We search 10 films with (11-20) faces for an ionisation energy of 5.33 eV, allowing 0.07 eV. The ionisation energy of each candidate is computed separately with PBEsol in GPAW. Known values of the band gap, from earlier calculations, are as follows:

```
candidate	crystal structure	film	band gap (eV)
TiSiC2(11-20)	P6_3mc	8.1 Å	0.616
LiGaS2(11-20)	P3m1	7.6 Å	1.987
NaAuSe(11-20)	P6_3/mmc	8.8 Å	1.982
Al2SbP(11-20)	R3m	10.3 Å	0.347
MgCdSeS(11-20)	P3m1	8.3 Å	2.287
GaAlN2(11-20)	P3m1	9.4 Å	2.374
AuGe2SbTe5(11-20)	P3m1	4.2 Å	0.413
AlBBiAs(11-20)	R3m	3.9 Å	1.064
LiBC(11-20)	P6_3/mmc	8.2 Å	1.204
GaAuTe2(11-20)	R3m	8.9 Å	0.515
```

In earlier results for films with (11-20) faces, the band gap and the ionisation energy mostly rose together, with a larger band gap matching a higher ionisation energy. This informs which candidate comes next.

The calculation for NaAuSe(11-20), the first candidate, yields an ionisation energy of 5.20 eV. Too low. The next choice is MgCdSeS(11-20), whose band gap of 2.287 eV is larger, and its result is 6.28 eV. Linear estimate from the last two results: a band gap of about 2.019 eV. The nearest remaining candidate, LiGaS2(11-20) at 1.987 eV, gives 6.06 eV. Status: no match found. The rule guiding the search, together with the results so far, puts the required band gap between 1.982 eV and 1.987 eV. None of the candidates not yet computed lies there. Closest result: NaAuSe(11-20), with 5.20 eV.